# Adjusting biaxial strain in the (001) plane to reach a target in-plane stress in KN3 (I4/mcm)

Calculations at the PBEsol level in VASP are used here to find at which biaxial strain in the (001) plane the in-plane stress of KN3 (I4/mcm) equals 0.09 GPa, within 0.01 GPa. The available settings are -1.5, -0.75, +0.75 and +1.5 %, and runs at settings in between are not possible.

The first run, at −0.75 %, gives −0.06 GPa.

At present the value is too low. Physics tells us that more stretching needs more tensile stress, so +0.75 % comes next. Its result is 0.04 GPa.

Next, +1.5 % is chosen as the setting nearest to +1.50 %, where a straight line through the last two runs meets the target. It gives 0.09 GPa.

That is close enough to 0.09 GPa, and the search stops after three runs.